Identifying which of the crystals of space group Imm2 meets a set volume per atom

This search looked for a crystal among 9 crystals of space group Imm2 whose volume per atom was 26.73 Å³ to within 0.60 Å³. Each candidate was calculated separately with LDA in SIESTA 5.4.2.

Each candidate is listed below with its mean atomic mass, which was known before the search.

```
candidate,mean atomic mass (u)
HfSi4Ge2C3,47.2
B4AsPN2,22.1
Ga3In2Sb3P2,86.6
ZnCd2Hg2Te5,132.9
AlGa2P3,43.2
Al3Ga2AsN4,35.1
Al4GaP5,33.3
AlIn2As3,80.2
MgZn2O3,33.8
```

Earlier results for crystals of space group Imm2 showed that those with a higher mean atomic mass mostly had a larger volume per atom. This guided the choice of candidates. The first calculation, for B4AsPN2, gave 12.07 Å³. Since the last result fell short of the target, Ga3In2Sb3P2 was tried next, as its mean atomic mass of 86.6 u was higher. It gave 26.61 Å³. This crystal met the tolerance, and the search ended with it. In total, two runs were made.